The goal is a volume per atom of 16.78 Å³ for Cu2Ag3PdSn2 (Pm), within 0.01 Å³. We look for the biaxial strain in the (100) plane that gives it. The runs use PET-MAD-S 1.6 in UPET 0.3.1. There are runs at -1, -0.5, 0, +0.5 and +1 %. Those are the only settings we can use.

At 0 %, the first run gives 16.82 Å³. Right now we are too high. From physics, stretching a crystal usually gives it more volume. So the next run should use -0.5 %. That run gives 16.79 Å³. So -0.5 % is our answer. Its value of 16.79 Å³ lies within the tolerance. That took two runs.